The goal is to find, among 10 crystals of space group P3m1 that contain phosphorus, a crystal whose elastic constant C11 is 154.5 GPa to within 5.0 GPa. The elastic constant C11 was computed with PBEsol in the unnamed code, candidate by candidate.

From earlier calculations we already know the formation energy of every candidate:

| candidate | formation energy (eV/atom) |
|---|---|
| GaB2SbP2 | 0.037 |
| Al3AsPN | -0.483 |
| Al2In4Sb5P | -0.081 |
| Al2GaAs2P | -0.436 |
| In3Sb2P | -0.071 |
| In6Sb3As2P | -0.102 |
| In6AsP5 | -0.202 |
| TaNbMoP3 | -0.949 |
| Al6SbAs4P | -0.375 |
| Al2Ga4As3P3 | -0.384 |

The earlier results for crystals of space group P3m1 that contain phosphorus point to a trend: a higher formation energy mostly goes along with a lower elastic constant C11. That's what guides the choice here. Starting with TaNbMoP3, the calculated elastic constant C11 is 318.0 GPa. That's too high, so next is a crystal with a higher formation energy: In6AsP5, at -0.202 eV/atom. It gives 113.7 GPa. Going by a straight line through the last two results, the target sits at roughly -0.351 eV/atom in formation energy. Next is Al6SbAs4P (-0.375 eV/atom), the closest match left, at 123.9 GPa. The value falls short, so the search moves to a lower formation energy. Al3AsPN, with -0.483 eV/atom, comes out at 137.0 GPa. After four runs, I have to report that the search came up empty. The results and the search rule both point to a formation energy somewhere between -0.949 eV/atom and -0.483 eV/atom, and there's no untried candidate in that interval. Al3AsPN's value of 137.0 GPa was the nearest we got.